For TiSi2 (Fddd), we vary the pressure and calculate the density with PBE in the unnamed plane-wave code until it meets 4.01 g/cm³, within 0.01 g/cm³. Our setup supports runs at -2, -1, 0, 3, 7, 15, 50, 75 and 100 GPa only.

We start at 0 GPa and obtain 4.06 g/cm³. Because pressure raises the density, a result that is too high points to -1 GPa as the next setting. That run gives 4.03 g/cm³. From a linear estimate on the last two points, the target lies at about -1.7 GPa. The run at the nearest setting, -2 GPa, gives 4.00 g/cm³. The result matches the target of 4.01 g/cm³ within the tolerance, and the search stops after three runs.

All runs described above appear in the table below, in the order in which they ran.

| pressure (GPa) | density (g/cm³) |
|---|---|
| 0 | 4.06 |
| -1 | 4.03 |
| -2 | 4.00 |